I looked for the biaxial strain in the (001) plane at which the minimum direct gap of Y3TaO7 (Cmcm) reaches 3.64 eV, within 0.01 eV, by calculating it with revPBE in SIESTA 5.4.2. I took the geometries from a prior relaxation with PBE. Only -2, -1, 0, +1 and +2 % can be used as settings.

I started at 0 %, which gives 3.61 eV.

Because the result is too low and a single point gives no direction, the next run was at -2 %. It yields 3.66 eV.

Drawing a straight line through the two most recent results puts the target at roughly -1.2 %. The nearest setting I can use is -1 %. It gives 3.64 eV.

This is within the tolerance of the target, so I stopped the search here.

For reference, all of these runs are collected in the following table in the order I made them.

| strain (%) | minimum direct gap (eV) |
|---|---|
| 0 | 3.61 |
| -2 | 3.66 |
| -1 | 3.64 |